# Search among crystals that contain oxygen for a specified density

Question: which of 16 crystals that contain oxygen has a density of 6.80 g/cm³, within 0.20 g/cm³? The density is calculated for one candidate at a time with PBEsol in VASP. Already available for all candidates is the mean atomic mass, shown below.

```
candidate,structure,mean atomic mass (u)
Mg2CdO3,C2/m,34.8
Ti3GeO8,Cmmm,28.7
LiInW2O8,P2,51.5
CrW2O9,P4/mmm,47.0
Li3Al2NiO6,C2/m,19.1
Na4TeSeO6,P3,32.9
Ba3ZrTi2O9,P4mm,49.5
Fe2Sb2O7,C2/m,42.5
TaNbAl2O8,C2,38.0
ZnOsO4,P2/c,53.3
Nb2O5,Pmm2,38.0
ZrWN2O2,Pc,55.8
Ti3WO8,C222,38.0
BaYFeCuO5,P4mm,47.3
ZrHf2SiO8,Cmm2,50.4
BaSrCu2O4,P-1,52.0
```

Among crystals that contain oxygen, a higher mean atomic mass has mostly gone with a higher density in earlier results, and the search uses this as a guide. Li3Al2NiO6 was calculated first and gives 3.91 g/cm³. The value is below target. A higher mean atomic mass should help, so TaNbAl2O8 (mean atomic mass 38.0 u) was run next and gives 6.71 g/cm³. That matches the target of 6.80 g/cm³, and the search ends after two runs.